For Y2AlInN4 (P3m1), the biaxial strain in the (0001) plane is to be found at which the volume per atom equals 15.27 Å³ within 0.01 Å³. To this end, a series of calculations is performed in VASP with PBEsol. Runs were possible at -1, -0.5, 0, +0.5 and +1 % only, and the discussion below is confined to these settings.

The search begins at 0 %, where the result is 15.38 Å³.

At -1 %, the calculation gives 15.27 Å³. This setting was selected because the preceding value was too high and because stretching a crystal usually gives it more volume. The deviation from the target is within the tolerance. The search is accordingly complete after two runs.